Out of 13 films that contain mercury we seek one whose band gap is 1.00 eV to within 0.09 eV, computing the band gap for one candidate at a time with PBEsol in VASP.

The mean nearest-neighbour distance of each candidate is known from earlier calculations and is listed in the table below.

```
candidate          crystal structure                    film  mean nearest-neighbour distance (Å)
LiHg(110)                  CsCl type                   9.2 Å                               2.8025
CdHgSeS(11-20)                  P3m1                   4.2 Å                               2.4782
HgTe(100)                      I-4m2                   8.8 Å                               2.9769
ZnHgS2(11-20)                   P3m1                   3.9 Å                               2.2956
HgPt3(111)                Cu3Au type                   9.2 Å                               2.7720
ZnCdHgS3(11-20)                 P3m1                   8.0 Å                               2.3812
Zn3HgS4(11-20)                  P3m1                   3.9 Å                               2.2658
AlAuHg(001)                        –  9 Å, Hg at the surface                               2.7996
MgHgTeSe(11-20)                  R3m                  11.1 Å                               2.6539
Zn2HgTe3(11-20)                 P3m1                   4.4 Å                               2.5949
ZrHgS3(11-20)                   R-3c                   9.9 Å                               2.4074
Mg3HgTe2S2(11-20)               P3m1                   8.6 Å                               2.5072
K2ZnHg3(110)                       –  9 Å, Zn at the surface                               2.9898
```

In earlier results for films that contain mercury, those with a larger mean nearest-neighbour distance mostly had a smaller band gap. This trend is used to decide which candidate to try next. We start with ZnHgS2(11-20). Its band gap comes out as 2.22 eV. The value is too high, so the search turns to a larger mean nearest-neighbour distance: Zn2HgTe3(11-20), at 2.5949 Å, gives 1.85 eV. The value is too high. We move to a larger mean nearest-neighbour distance and take LiHg(110) (2.8025 Å), which gives 0.00 eV. From the last two points, a straight line suggests a mean nearest-neighbour distance of about 2.6903 Å. Among those left, MgHgTeSe(11-20) is closest at 2.6539 Å. Its result is 1.00 eV. With this the search is complete. This crystal meets the target of 1.00 eV within the tolerance.